# Determination of the biaxial strain in the (001) plane at which Ta2O5 (Pmmn) attains a specified mean nearest-neighbour distance

Calculations with PBE in VASP 6.6.1 are used to establish the biaxial strain in the (001) plane that gives Ta2O5 (Pmmn) a mean nearest-neighbour distance of 1.9124 Å, to within 0.0030 Å. The available settings are restricted to -1, -0.5, 0, +0.5 and +1 %.

The search is begun at 0 %, where 1.9227 Å is found.

A value that is too high has been obtained up to this point. Given that stretching a crystal usually moves its atoms apart, the next run is made at −1 %. The result is 1.9008 Å.

A linear estimate from the last two results places the target near −0.47 %. The closest setting available is −0.5 %, which yields 1.9111 Å.

The tolerance is met, and no further runs are needed. In all, three runs were made.